The aim is to identify which of 11 crystals of space group Cmmm that contain niobium has a Debye temperature of 243 K within 20 K. Candidates are calculated one after another with r2SCAN in the unnamed code.

The mean atomic mass of each candidate is already known and is listed in the following table.

```
candidate  mean atomic mass (u)
TiNbMo2                   83.17
ZrNb                      92.06
NbWSi4                    64.85
Ti3NbN4                   36.57
TaNb                     136.93
NbW                      138.37
NbMo3                     95.19
NbMo                      94.43
NbAl6W                    54.83
Ta3NbC4                   85.47
TaNbMo2                  116.44
```

Among crystals of space group Cmmm that contain niobium, earlier results show that the Debye temperature is mostly lower where the mean atomic mass is higher. The candidates are chosen with this in mind. A first calculation is made for NbMo, yielding 359 K. The last result exceeds the target. A candidate with a higher mean atomic mass is therefore calculated: TaNbMo2 (116.44 u), which yields 327 K. A higher mean atomic mass is sought in the next candidate because the last result lies above the target. This leads to TaNb, with 136.93 u, which gives 257 K. This crystal is therefore accepted as the one looked for, and the search is concluded.